We are looking for a crystal with a net spin moment per atom of 0.52 μB, within 0.04 μB, among 12 crystals of space group Pm-3m. The net spin moment per atom of each candidate is calculated with WC in FLEUR, one by one. The crystal structures were relaxed beforehand with PBEsol, a different method from the one used for these values.

Earlier calculations already give the density of states near the Fermi level of each candidate, as listed below.

```
candidate	DOS within 0.2 eV of the Fermi level (states/eV per atom)
GaFe3O	0.790
Mn3SnC	0.733
GaFe3P	0.663
V3InN4	0.756
Co3InN	0.638
Fe4N	1.319
CdCo3N	0.906
GaFe3N	1.138
Mn3InC	0.831
GaCo3N	0.644
Co3PbN	0.953
Pr3InO	5.046
```

Earlier results for crystals of space group Pm-3m offer a useful guide: those with a higher density of states near the Fermi level mostly have a larger net spin moment per atom as well.

1. CdCo3N goes first, and its net spin moment per atom comes out at 0.60 μB.
2. The value lies above the target. A crystal with a lower density of states near the Fermi level should help, so GaFe3P (0.663 states/eV per atom) is next, giving 1.05 μB.
3. With GaFe3P, the value moved away from the target rather than toward it. The density of states near the Fermi level is a guide, not the whole answer, so we carry on. As the result is above the target, the next candidate should have a lower density of states near the Fermi level. Co3InN, at 0.638 states/eV per atom, comes out at 0.52 μB.

So this is the crystal we set out to find, and it took three runs to get there.